For AlIn3SbP3 (Amm2), at which share of P replaced by As does the density come to 4.989 g/cm³ within 0.030 g/cm³? This is settled by r2SCAN calculations in VASP 6.6.1. For reference, the available settings are 0, 33.3, 66.7, 83.3 and 100 %, and no others.

The first run, at 33.3 %, gives 4.806 g/cm³.

The result falls short of the target, but one run alone says nothing about the direction, so 83.3 % is tried next and gives 5.108 g/cm³.

A straight line through the last two runs reaches the target at about 64 %. The nearest setting available is 66.7 %, which gives 5.009 g/cm³.

That is near enough to 4.989 g/cm³. Search finished after three runs.

All runs so far, in the order they were made:

| share replaced (%) | density (g/cm³) |
|---|---|
| 33.3 | 4.806 |
| 83.3 | 5.108 |
| 66.7 | 5.009 |